Finding the right biaxial strain in the (001) plane for a chosen density in Ti2Al3Ru (I-4m2)

The goal is a density of 4.924 g/cm³ for Ti2Al3Ru (I-4m2), give or take 0.008 g/cm³. The question is what biaxial strain in the (001) plane gets there. We use PBEsol calculations in VASP to find out. Runs were possible at a fixed set of settings only. These were -1.2, 0, +1.2 and +2.4 %.

A first calculation at 0 % gives 5.026 g/cm³. It is known that stretching a crystal usually lowers its density. With the value too high, the search turns to +1.2 %. The result there is 4.973 g/cm³. Fitting a straight line to the last two runs gives about +2.3 %. So the next run is at +2.4 %. It gives 4.923 g/cm³. That meets the target of 4.924 g/cm³, so the search is over.